This study addressed the biaxial strain in the (010) plane required for a minimum direct gap of 3.453 eV in Al2GaN3 (Cm), within 0.020 eV. The minimum direct gap was calculated with LDA using CP2K. The geometries were taken from an earlier relaxation with PBEsol. Only the settings -1.5, -0.75, 0, +0.75 and +1.5 % were available for the calculations.

We started at 0 % and obtained 3.403 eV.

The value so far was too low, so a second calculation was performed at +1.5 % to determine the direction. This gave 3.173 eV.

The previous step moved away from the target. A run on the opposite side, at -1.5 %, yielded 3.498 eV.

Drawing a straight line through the last two points gave an estimate of about -1.08 %. The nearest available setting was -0.75 %, which gave 3.455 eV.

The target of 3.453 eV was thus met within the tolerance, and no further runs were made.